We look for the biaxial strain in the (001) plane at which TiVGe4 (F222) has a volume per atom of 14.858 Å³. A deviation of up to 0.030 Å³ is accepted. The calculations use PBEsol in VASP. Runs can be carried out at 0, +0.8, +1.6 and +2.4 % and at no other settings.

We begin with a run at +1.6 %. This gives 15.221 Å³. The current value is too high. From physics, stretching a crystal usually gives it more volume. The search therefore moves to +0.8 %. This run gives 15.036 Å³.

By a linear estimate, the target lies at about +0.03 %. We take the nearest available setting, 0 %. The result is 14.851 Å³. The result falls inside the tolerance. The search is complete.